The task was to find the share of Zn replaced by Co that brought the maximum gap near the Fermi level of ZnS (zinc blende) to 2.34 eV, within 0.20 eV. Calculations were done with r2SCAN+rVV10 in the unnamed plane-wave code. Runs were possible only at 0, 6.25, 12.5 and 25 %.

The first run, at 25 %, gave 1.22 eV.

With the first run at one end of the range and its value too low, the remaining settings all lay on one side. We ran 6.25 % next and obtained 1.89 eV.

The change was in the right direction but too small, so we went on to 0 %, which gave 2.70 eV.

No available setting reached the target of 2.34 eV within the tolerance. It lay between the results for the neighbouring settings 0 % and 6.25 %, of which 0 % was closer at 2.70 eV. Drawing a straight line between the two gave about 2.8 %.